Screening crystals of space group R3m that contain selenium by maximum zone-centre phonon frequency without LO shift

The task is to find, among 16 crystals of space group R3m that contain selenium, a crystal whose maximum zone-centre phonon frequency without LO shift is 198 cm⁻¹ to within 10 cm⁻¹. I run PET-OMat-S calculations in UPET for one candidate after another.

The following table lists the volume per atom for every candidate, as known from earlier calculations.

\begin{tabular}{lr}
\hline
candidate & volume per atom (Å³) \\
\hline
Cd3PbTe2Se2 & 27.8 \\
Zn3Cd5Se7S & 27.0 \\
FeAgSeO & 16.0 \\
Zn7Te5Se2 & 27.9 \\
ZnInAsSe & 26.9 \\
Be3CdSeS3 & 17.6 \\
Mg5Se2S3 & 24.6 \\
Hg3PbTe2Se2 & 28.2 \\
Hg4SnTeSe4 & 26.1 \\
Cd2Pb3Se2S3 & 25.6 \\
Lu3AsSe3 & 24.1 \\
AlTlSeS & 22.8 \\
LiAlSe2 & 23.7 \\
ZnCdTeSe & 29.7 \\
Al4CoAs4Se & 23.1 \\
Mg4Cu4Se3S5 & 21.5 \\
\hline
\end{tabular}

Among crystals of space group R3m that contain selenium, a larger volume per atom mostly goes with a lower maximum zone-centre phonon frequency without LO shift, as earlier results show. This tells me which candidate to try.

First I calculate LiAlSe2, which gives 455 cm⁻¹. To bring the value down, I go to a crystal with a larger volume per atom: ZnCdTeSe (29.7 Å³). It gives 194 cm⁻¹. That matches the target of 198 cm⁻¹, and I stop after two runs.